## Tuning the lattice parameter a of NiSi2 (fluorite) by share of Ni replaced by Co

For NiSi2 (fluorite), I need the share of Ni replaced by Co that brings the lattice parameter a to 5.3903 Å, within 0.0020 Å. The runs use PBEsol in VASP. Only 0, 6.25, 12.5 and 25 % can be computed, so I stay with those.

Starting point 25 %. Result: 5.3559 Å.

I started at one end of the available settings and the value was too low. Every remaining setting lies on one side. With 12.5 % the value is 5.3712 Å.

Closer, not there yet. I continue to 0 % and get 5.3898 Å.

This is close enough to 5.3903 Å. The search ends after three runs.